## Screening crystals that contain molybdenum for a given formation energy

Candidates: 12 crystals that contain molybdenum. Wanted: a formation energy of −1.12 eV/atom, allowing 0.03 eV/atom. Each is calculated in turn with PET-OMat-S in UPET 0.3.1. Candidates with their known mean atomic mass:

```
candidate          mean atomic mass (u)
Cr2WMoN2 (P4mm)                    68.6
Mo2SiN (P4/mmm)                    58.5
W3Mo2 (I4/mmm)                    148.7
WMo (P4/mmm)                      139.9
Al2RhMo (P4/mmm)                   63.2
TaNb4W2Mo3 (Amm2)                 120.8
W5Mo3 (R32)                       150.9
TaNbMoC3 (Imm2)                    67.6
VCoNi3Mo (C2)                      63.7
Ti3MoN2 (C222)                     44.6
CrMo7N8 (Cm)                       52.2
Nb2Ru9Mo (P4/mmm)                  99.3
```

Within crystals that contain molybdenum, earlier results suggest that a higher mean atomic mass mostly means a higher formation energy. Candidates picked with that in mind.

Began with TaNbMoC3 and got −0.35 eV/atom. That is above the target. Moved to a lower mean atomic mass with CrMo7N8, at 52.2 u. Result: −0.49 eV/atom. The value is too high, so the next pick has a lower mean atomic mass. Ti3MoN2, with 44.6 u, gives −1.10 eV/atom. This is the crystal sought (target −1.12 eV/atom). Search stopped after three runs.